To find a bulk modulus of 39.2 GPa within 8.0 GPa among 11 crystals of the ReO3 type, we calculated the candidates one at a time with PBE in CP2K. Earlier calculations have already provided the mean nearest-neighbour distance for all candidates. They are:

| candidate | mean nearest-neighbour distance (Å) |
|---|---|
| YCl3 | 2.64 |
| YF3 | 2.19 |
| WO3 | 1.90 |
| WS3 | 2.33 |
| ReO3 | 1.88 |
| MoO3 | 1.92 |
| OsO3 | 1.87 |
| TcO3 | 1.89 |
| WSe3 | 2.47 |
| YBr3 | 2.79 |
| YH3 | 2.10 |

The choice is guided by earlier results for crystals of the ReO3 type, where the bulk modulus is mostly lower when the mean nearest-neighbour distance is larger.

We start with MoO3, which gives 208.7 GPa. Too high. We move to a larger mean nearest-neighbour distance and try YCl3 (2.64 Å), which gives 36.5 GPa. So this is the crystal we were looking for.